Finding the biaxial strain in the (001) plane that gives FeCoB (Ima2) the wanted maximum atomic spin moment

At what biaxial strain in the (001) plane does FeCoB (Ima2) reach a maximum atomic spin moment of 1.99 μB, within 0.01 μB? To find out, I run calculations with PBEsol in GPAW 26.7.0. The calculations can be set up at -1.6, -0.8, 0, +0.8 and +1.6 %, and at no other settings.

Starting at 0 %, the calculation gives 1.95 μB. That is lower than wanted. A second run at -1.6 %, to find the direction, gives 1.89 μB. A straight line through the last two runs reaches the target at about +1.07 %. The nearest available setting is +0.8 %, which gives 1.97 μB. A linear estimate from the last two points puts the target near +1.40 %. I run at +1.6 %, the closest setting, and get 2.00 μB. The result is within the tolerance, so no further runs are needed. The search took four runs in total.